At what strain along [100] under uniaxial stress does the uniaxial stress of NbPO5 (Pnma) reach 3.598 GPa, to within 0.400 GPa? This is answered with a series of PBEsol calculations in VASP 6.6.1. No intermediate settings are available, as runs are limited to -2, -1, +1 and +2 %.

The search begins with a run at +1 %. The result is 1.770 GPa. At this point the result is too low. It is known that more stretching needs more tensile stress, so the search moves to +2 %, obtaining 3.566 GPa. As this falls within the tolerance, the search is complete after two runs.